In this example we wanted to know at which share of Si replaced by Sn the volume per atom of SiGe (zinc blende) reached 25.0 Å³, within 0.4 Å³. We answered this with PBE calculations in GPAW 26.7.0. We could only run calculations at 0, 25, 50, 75 and 100 %, so we limited the search to these settings.

Our first run was at 0 %. It gave 22.1 Å³. We had started at one end of the range, and the result there was already too low. Because no setting lay further out on that side, the search could only continue in the other direction. The next run used 25 % and returned 23.8 Å³.

From the last two points, a straight line gave about 43 % for the target. The nearest available setting was 50 %. It gave 25.7 Å³. We had run out of settings to try. The two neighbouring settings 25 % and 50 % bracketed the target of 25.0 Å³, yet both missed the tolerance. Of the two, 50 % came closer, giving 25.7 Å³. A linear estimate between them put the target at roughly 41 %.